The target is a density of 6.104 g/cm³ for GeSn2Se6 (C2/m), within 0.006 g/cm³. The setting to vary is biaxial strain in the (001) plane. Each run uses CHGNet 0.3.0+D3(BJ) in the chgnet package. The settings at which a calculation may be performed are restricted to -2.4, -1.2, 0, +1.2 and +2.4 %.

A first calculation at +2.4 % gives 6.023 g/cm³. So far the result was too low. It is known that stretching a crystal usually lowers its density. That pointed to 0 % as the next setting. The run gave 6.100 g/cm³. The value is close enough to the target. No further runs are needed.